### Finding the biaxial strain in the (0001) plane at which SnSeS (P3m1) reached a chosen density

For SnSeS (P3m1), the biaxial strain in the (0001) plane was varied to bring the density to 5.212 g/cm³, within 0.006 g/cm³. Each run was a PBE+D3(BJ) calculation in Quantum ESPRESSO. Because runs were possible at 0, +1, +2 and +3 % only, the search was restricted to this set of settings.

The search began at 0 %, with a result of 5.308 g/cm³. At this point the value was too high. From physics, stretching a crystal usually lowers its density. Following this, +1 % was run next and gave 5.260 g/cm³.

A linear estimate from the last two runs put the target at about +2.0 %. The closest setting available was +2 %, and the run there gave 5.213 g/cm³. This met the target of 5.212 g/cm³ within the tolerance, so the search was complete.